We want the Fermi velocity of Fe2CoNi (P4/mmm) at 2.29 ×10⁵ m/s, within 0.01 ×10⁵ m/s. Calculations with PBEsol in VASP 6.6.1 tell us which strain along [001] under uniaxial stress achieves this. The answer has to come from a fixed set of settings, because runs are possible only at -0.5, 0, +0.5 and +1 %.

A first calculation at 0 % gives 2.34 ×10⁵ m/s. Too high. With only one run we lack a direction, so we calculate at +0.5 % and find 2.31 ×10⁵ m/s. If we draw a straight line through the last two results, it hits the target near +0.83 %. At +1 %, the nearest setting, we obtain 2.29 ×10⁵ m/s. With this value inside the tolerance, the search is complete after three runs.